### Locating a required Fermi velocity among crystals of space group F-43m

Find, among 10 crystals of space group F-43m, one with a Fermi velocity of 9.92 ×10⁵ m/s within 0.30 ×10⁵ m/s. Each candidate is calculated in turn with PBE in VASP.

From earlier calculations, the candidates have the following values of volume per atom.

```
candidate  volume per atom (Å³)
AlNiCuAu                   13.7
AgAu2Bi                    21.1
LiPdRhBi                   16.8
CoNi2Sn                    13.1
CaLiAlCu                   18.8
AlCoNiIr                   12.5
TaNiWMo                    15.3
Li2AlAg                    15.7
CaLiAlAg                   20.2
CaLiAlAu                   18.9
```

Guide: in earlier results for crystals of space group F-43m, the Fermi velocity is mostly higher where the volume per atom is larger.

1. Candidate 1 is CaLiAlCu, which gives 4.21 ×10⁵ m/s.
2. Too low, so the next pick has a larger volume per atom: CaLiAlAg, 20.2 Å³, giving 4.63 ×10⁵ m/s.
3. To bring the value up, we choose a larger volume per atom. AgAu2Bi has 21.1 Å³ and gives 9.99 ×10⁵ m/s.

This is the crystal sought, found after three runs.